Finding the pressure that gives Cd4SnTe2S3 (I4mm) a set lattice parameter c

At which pressure does Cd4SnTe2S3 (I4mm) reach a lattice parameter c of 28.29 Å, within 0.02 Å? r2SCAN calculations in the unnamed plane-wave code answer this. The available settings are 0, 0.5, 1 and 1.5 GPa, and no others.

First, at 0 GPa, the result is 28.51 Å. Because pressure usually shortens the lattice parameters, a value that is too high calls for 0.5 GPa. Result: 28.41 Å.

A straight line through the last two runs reaches the target near 1.10 GPa. The nearest available setting, 1 GPa, gives 28.32 Å. Right direction, not far enough, so 1.5 GPa is next: 28.24 Å. Result: no setting found. 28.29 Å falls between the values for 1 GPa and 1.5 GPa. Closest: 1 GPa (28.32 Å). Straight-line estimate: about 1.19 GPa.